Which of 15 crystals that contain nickel has a Young's modulus of 168 GPa, within 6 GPa? We calculate the Young's modulus for one candidate at a time with SevenNet-l3i5 in SevenNet. For each candidate, the volume per atom is available from previous calculations and is listed below.

```
candidate    structure  volume per atom (Å³)
Ni3AuSn2        P6/mmm                17.239
NiPtSn2           Pnnm                19.344
Ni2CuSn3          R-3c                17.894
MnFeNi2          P-6m2                10.762
Ti4Ni4SiGe3         Pm                13.826
NiPd3Ir2Si3         Pm                13.852
AlNiCuIr           R3m                12.614
VFeNiGe          F-43m                11.914
Ni3Pd3Si2Ge        P-6                13.109
MnNi         CsCl type                12.415
Ni9Sn2Sb        I4/mmm                12.962
MnNiTe2           R-3m                19.774
Co2NiRu2           R3m                12.448
MnFeNi2           Pmmm                11.262
CoNiB             Ima2                 8.684
```

Within crystals that contain nickel, earlier results show the volumes per atom and Young's moduli mostly moving in opposite directions, with a larger volume per atom usually meaning a lower Young's modulus. This is what guides our choice.

Starting with NiPtSn2, we get 79 GPa.

The result is below the target, so we pick a crystal with a smaller volume per atom. NiPd3Ir2Si3, at 13.852 Å³, gives 126 GPa.

The straight line through the last two results meets the target at a volume per atom of about 8.944 Å³, so CoNiB, with 8.684 Å³, comes next. It gives 270 GPa.

A straight line through the last two results puts the target at a volume per atom of about 12.345 Å³. Of the candidates left, MnNi comes nearest (12.415 Å³), and it gives 170 GPa.

Its value matches the target of 168 GPa within the tolerance, so this is the crystal the search was meant to find.